### Matching a required shear modulus within a set of crystals that contain cadmium

Among 9 crystals that contain cadmium, a crystal with a shear modulus of 23.72 GPa, within 0.90 GPa, was sought. Candidates were calculated one after another using PBE in GPAW 26.7.0. For each candidate, volume per atom was available from earlier calculations and is shown here.

```
candidate    structure  volume per atom (Å³)
Cd2HgTe3          P3m1                  36.1
CdTe       zinc blende                  35.9
ZnCdSeS            R3m                  24.6
MnCd         CsCl type                  17.7
CdSe            P3_221                  26.2
CdPb2Te3         P-3m1                  32.8
Mg2ZnCdO4         P3m1                  13.3
CdAu           WC type                  19.6
Cd2SnO4         spinel                  14.3
```

Earlier results for crystals that contain cadmium showed that those with a larger volume per atom mostly had a lower shear modulus. This guided the choice of candidates.

The search began with CdSe, whose shear modulus came out as 18.14 GPa. To bring the value up toward the target, CdAu was taken next for its smaller volume per atom of 19.6 Å³. The result was 17.25 GPa. Contrary to the rule of thumb, CdAu moved the result away from the target. This showed that volume per atom alone did not decide the outcome, and the search went on. Being too low, the value called for a crystal with a smaller volume per atom. Mg2ZnCdO4, at 13.3 Å³, was chosen and gave 36.53 GPa. The last two results, joined by a straight line, suggested a volume per atom of about 17.5 Å³. The next run was therefore for MnCd, at 17.7 Å³, and gave 23.40 GPa. The tolerance was met with this crystal, and the search ended.